The task is to pick out, from 10 crystals of space group P4mm, one that has a shear modulus of 8.64 GPa within 2.00 GPa. We calculate the shear modulus for a single candidate at a time with SevenNet-0, run in SevenNet 0.13.0.

The mean nearest-neighbour distance of each candidate is already known from earlier calculations, and the table below lists it.

```
candidate  mean nearest-neighbour distance (Å)
HfTiTaCo9                                 2.54
MnFeNiPd                                  2.48
TiVCr2C2                                  1.95
TiTaCr2C2                                 1.96
TiNbCr2C2                                 1.95
TiCr2MoC2                                 1.96
Ba2TiPbO6                                 2.16
Ca2LaSiP                                  2.89
Al3CoNiPt                                 2.52
TiTaCo9Mo                                 2.53
```

Earlier results for crystals of space group P4mm show that those with a larger mean nearest-neighbour distance mostly have a lower shear modulus, and we can use this to guide our choice. A first calculation for TiNbCr2C2 gives 77.48 GPa. The result is too high. Following our rule, we turn to Ca2LaSiP, which has a larger mean nearest-neighbour distance of 2.89 Å, and obtain 7.91 GPa. That is close enough to 8.64 GPa, which makes this crystal the one we wanted. We needed two runs to find it.